Which of the crystals that contain lead comes closest to a target minimum direct gap

The question is which of 12 crystals that contain lead has a minimum direct gap of 1.82 eV, within 0.10 eV. The minimum direct gap is calculated with rev-vdW-DF2 in VASP 6.6.1, one candidate at a time. For the structures themselves, a prior relaxation with r2SCAN was used. Each candidate's mean atomic mass is already available and listed here.

\begin{tabular}{lrr}
\hline
candidate & structure & mean atomic mass (u) \\
\hline
MgPbS2 & P3m1 & 73.91 \\
Pb8TeSe7 & C2/m & 146.12 \\
WPb3BrClO5 & Cmcm & 90.98 \\
PbS & rock salt & 119.63 \\
BaHf2PbO6 & P4/mmm & 79.75 \\
HgPbS2 & P3m1 & 117.98 \\
ZrHfPb2O6 & Pmm2 & 78.01 \\
CdPbSe2 & P6\_3mc & 119.39 \\
CdPbS2 & P3m1 & 95.93 \\
SrHf2PbO6 & P4/mmm & 74.78 \\
HfPbO3 & cubic perovskite & 86.74 \\
SrTi2PbO6 & I4mm & 48.65 \\
\hline
\end{tabular}

The choice is guided by a trend seen in earlier results for crystals that contain lead: a higher mean atomic mass mostly goes with a smaller minimum direct gap.

1. For BaHf2PbO6, the first candidate, the calculation gives 3.70 eV.
2. To bring the value down, PbS is next, as its mean atomic mass is higher (119.63 u). The result is 0.40 eV.
3. Drawing a straight line through the last two points, the target sits near a mean atomic mass of 102.47 u. The closest remaining candidate is CdPbS2 at 95.93 u, which gives 1.81 eV.

With that, the search is over, since this crystal meets the target within tolerance.